### On the strain along [0001] under uniaxial stress needed for a given minimum direct gap in MgO (P6_3/mmc)

At which strain along [0001] under uniaxial stress does the minimum direct gap of MgO (P6_3/mmc) reach 3.13 eV, within 0.01 eV? Calculations with AM05 in SIESTA 5.4.2 answer this. Runs could be performed at 0, +0.75, +1.5 and +2.25 % and at no other settings.

The first run, at 0 %, gives 3.20 eV. With the first run placed at the extreme end of the range and its result too high, the search could only move in one direction. +0.75 % was therefore tried next, giving 3.17 eV. The last two runs, joined by a straight line, point to about +1.75 %. The closest available setting, +1.5 %, gives 3.13 eV. The target is reached at +1.5 %, which gives 3.13 eV.